The question for W2MoO9 (P-3m1) is at which biaxial strain in the (0001) plane its mean nearest-neighbour distance reaches 1.9337 Å, within 0.0010 Å. We are answering it with PBE calculations in Quantum ESPRESSO. The available settings are 0, +1.2, +2.4 and +3.6 %, and nothing in between can be run.

The first run, at 0 %, gives 1.9116 Å.

So far the result is too low. Since stretching a crystal usually moves its atoms apart, we moved to +2.4 % next, and that gave 1.9258 Å.

A straight line through the last two runs reaches the target at about +3.7 %. The nearest setting we can use is +3.6 %, which gives 1.9334 Å.

This is close enough to the target of 1.9337 Å, and we stop after three runs.